The strain along [001] under uniaxial stress is varied until the calculated volume per atom of BiO2 (C2/c) comes within 0.01 Å³ of 14.06 Å³. All runs use LDA in CP2K. Runs are restricted to the settings 0, +1, +2 and +3 %.

A first calculation at 0 % gives a value of 13.92 Å³. At this stage the result was too low. It is known that stretching a crystal usually gives it more volume. Accordingly, the search moved to +2 %, where the calculated value was 14.06 Å³. This result lies within the tolerance, and the search ended.